Among 10 crystals that contain arsenic, a crystal with a mean nearest-neighbour distance of 2.4512 Å is sought, within a tolerance of 0.0200 Å. Each candidate is calculated in turn, with MACE-MPA-0+D3(BJ) in MACE. The mean atomic mass of each candidate, known beforehand, is given in the table below.

```
candidate,mean atomic mass (u)
Hf2AsBrO2 (P2_1),90.6
GaAlAs2 (P3m1),61.6
Al6SbAs5 (P3m1),54.9
Nb2SbAsO8 (Pm),42.5
AsS2 (C2/m),46.3
Ga6AsN5 (P31m),46.9
Al2AsP (Cm),40.0
In2AsP (P-4m2),83.9
SrMg2As2 (P-3m1),57.2
Al2Ga2As3P (Pm),56.1
```

For crystals that contain arsenic, previous results indicate that the mean nearest-neighbour distance is mostly larger when the mean atomic mass is higher. This is used to order the candidates.

First, In2AsP was calculated, giving 2.5890 Å.

The result exceeds the target. The next candidate is therefore GaAlAs2, whose mean atomic mass is lower at 61.6 u. Its result was 2.4572 Å.

This identifies the crystal in question, and no further candidates were examined.